Here the aim is to adjust the share of Pb replaced by Ge until the mean nearest-neighbour distance of CdRh2Pb3 (Fmm2) comes within 0.010 Å of 2.685 Å. Each run is a calculation with PBE in Quantum ESPRESSO. The calculations can be carried out only at the following settings: 0, 33.3, 66.7 and 100 %.

At 100 %, the calculated value is 2.644 Å. With the first run at an end of the range and its result too low, the remaining candidates lie on one side. 66.7 % is run next and gives 2.680 Å. Since this value is close enough to the target of 2.685 Å, the search is complete. It took two runs.